# A crystal with the target effective electron mass among crystals with the rock-salt structure

The aim of this search is an effective electron mass of 0.89 mₑ within 0.01 mₑ among 10 crystals with the rock-salt structure. The effective electron mass of each candidate was calculated individually with TASK in GPAW 26.7.0. All calculations used structures that had previously been relaxed with PBEsol. From earlier calculations, I have the following values of band gap for the candidates.

| candidate | band gap (eV) |
|---|---|
| SrS | 3.94 |
| KF | 10.07 |
| CaSe | 3.34 |
| BaSe | 3.35 |
| PbS | 1.26 |
| MgS | 5.13 |
| RbF | 9.30 |
| CsF | 8.00 |
| LiF | 12.90 |
| NaF | 10.35 |

Among crystals with the rock-salt structure, a larger band gap has mostly gone with a larger effective electron mass in earlier results, and I chose candidates accordingly.

The effective electron mass of KF, the first candidate, is 0.56 mₑ.

Because this is too low, I picked LiF next, with a larger band gap (12.90 eV). The calculation yields 0.90 mₑ.

With this result, the crystal meets the target value 0.89 mₑ, and no further candidates were needed.